Among 15 crystals of space group R3m, one is sought whose formation energy equals 0.26 eV/atom to within 0.06 eV/atom. Candidates are calculated one by one with PW91 in SIESTA 5.4.2.

The table lists the volume per atom of each candidate, taken from earlier calculations.

| candidate | volume per atom (Å³) |
|---|---|
| Mg5Zn3S8 | 17.78 |
| B7Sb4P3 | 15.83 |
| SiSn2Pb5 | 39.36 |
| AuBiTeSe | 27.02 |
| Al2PN | 15.50 |
| MgHg4Te2Se3 | 32.49 |
| CdPtAs2 | 25.44 |
| BaTiPCl | 24.33 |
| Al4Ga3As2N5 | 14.05 |
| HgCdTe2 | 36.49 |
| In5Sb4N | 32.71 |
| Hg2AsBr | 31.10 |
| CdCu4S5 | 19.27 |
| ZnAlTlO4 | 12.32 |
| InAgPt3O8 | 13.31 |

In earlier results for crystals of space group R3m, the volume per atom and the formation energy mostly rise together: a larger volume per atom comes with a higher formation energy. The search uses this. The search starts with CdCu4S5, which gives -0.27 eV/atom. The result falls short of the target. The next candidate should have a larger volume per atom, and AuBiTeSe, at 27.02 Å³, is chosen. It yields -0.06 eV/atom. By a linear estimate from the last two results, the target corresponds to a volume per atom near 38.83 Å³. SiSn2Pb5, with 39.36 Å³, is the closest remaining candidate and gives 0.26 eV/atom. This crystal fulfils the condition. The search ends after three runs.